### Selecting from films with (100) faces for a required electron affinity

The aim is to find which of 11 films with (100) faces has an electron affinity of 2.1 eV to within 0.1 eV. Candidates are taken one at a time and calculated with r2SCAN+D3(BJ)-ATM in the unnamed plane-wave code.

We start from results that are already available. Earlier calculations give the following values of band gap for the candidates.

```
candidate            crystal structure                   film  band gap (eV)
BiVO4(100)                    I4_1/amd                 11.0 Å          2.754
Ag2S3(100)                        Fdd2                 12.0 Å          1.185
Mg4Zn3O7(100)                     C2/m                  9.5 Å          2.157
GaCuS2(100)                     Pmn2_1                  3.8 Å          1.423
Sr3Ca3Ti6S4O14(100)                  –  8 Å, S at the surface          1.631
CsCSN(100)                        Pnma                 12.3 Å          4.875
AlGa2As3(100)                     Imm2                  4.0 Å          1.996
ScHfTaO6(100)                   P4_2nm                  4.8 Å          4.510
In2AgAsSe2(100)                  I-4m2                  4.3 Å          0.588
Al2O3(100)                        C2/m                  5.8 Å          5.203
Al2GaInN4(100)                     I-4                  6.8 Å          0.444
```

In films with (100) faces, as earlier results show, the electron affinity mostly decreases as the band gap becomes larger. This served as our guide in the search.

1. For Ag2S3(100), the first candidate, the calculated electron affinity is 4.4 eV.
2. Since the value is too high, the next choice is ScHfTaO6(100), with a larger band gap of 4.510 eV. Its result is 3.5 eV.
3. To bring the value down, we take Al2O3(100), which has a larger band gap (5.203 eV). This gives 2.1 eV.

This is the crystal we were looking for, so the search ends here.